## Finding a crystal with a set effective hole mass among crystals of four elements

Which of these 9 crystals of four elements has an effective hole mass of 0.6 mₑ, to within 0.1 mₑ? We work through them one at a time with PBEsol in Quantum ESPRESSO. Before starting, it helps to have the band gap of each candidate at hand. These values come from earlier calculations:

\begin{tabular}{lrr}
\hline
candidate & structure & band gap (eV) \\
\hline
Li2TaNbO6 & Amm2 & 3.41 \\
BaZrAl2O6 & P4/mmm & 1.71 \\
AlCuSi2O6 & C2/c & 2.63 \\
Rb2TlBiCl6 & Fm-3m & 1.73 \\
Al2BSbP2 & P3m1 & 0.68 \\
KY2CuS4 & Cmcm & 0.87 \\
Al2Ga2InAs5 & I-4m2 & 0.58 \\
AlGaB2N4 & P1 & 3.10 \\
MgZn3Cd2O6 & R3 & 0.61 \\
\hline
\end{tabular}

Among crystals of four elements, a larger band gap mostly goes with a larger effective hole mass, according to earlier results. This tells us where to look first.

The first candidate is Li2TaNbO6. Its effective hole mass comes out as 3.2 mₑ.

The result is above the target. We move to a smaller band gap and pick BaZrAl2O6 (1.71 eV), which gives 1.9 mₑ.

That is too high, so next we take a crystal with a smaller band gap: Al2BSbP2, whose band gap is 0.68 eV. It gives 0.3 mₑ.

The linear estimate says a band gap of about 0.87 eV. We pick KY2CuS4, whose band gap of 0.87 eV is the closest available, and obtain 0.6 mₑ.

This is within the tolerance, so the search ends with this crystal after four runs.